**Screening of crystals that contain aluminium for a target minimum direct gap**

Which of 10 crystals that contain aluminium has a minimum direct gap of 2.6 eV, within 0.1 eV, is determined by calculating the minimum direct gap for one candidate at a time with PBE+D3 in GPAW. The calculations were performed on structures relaxed in advance with PBEsol. For every candidate, the mean atomic mass is available in advance, as listed here.

| candidate | structure | mean atomic mass (u) |
|---|---|---|
| Al4AsP3 | Cm | 34.5 |
| Al4Ga4AsP7 | P3m1 | 42.4 |
| AlGaInSb3 | Cm | 96.1 |
| AlAs | zinc blende | 51.0 |
| Al5In2Sb5P2 | Cm | 73.9 |
| Al3PN2 | Cmc2_1 | 23.3 |
| AlGaIn2O6 | Cm | 42.2 |
| AlCuSe2 | I-42d | 62.1 |
| AlGa2N3 | P6_3mc | 34.7 |
| Al5GaP6 | P31m | 32.5 |

Among crystals that contain aluminium, a higher mean atomic mass has mostly gone with a smaller minimum direct gap in earlier results. The choice of candidate is guided by this.

Calculation of the first candidate, AlAs, yields 2.0 eV. As the last value lies below the target, AlGa2N3, with a lower mean atomic mass of 34.7 u, follows. It yields 2.6 eV. This crystal is therefore the one sought, and the search ends after two runs.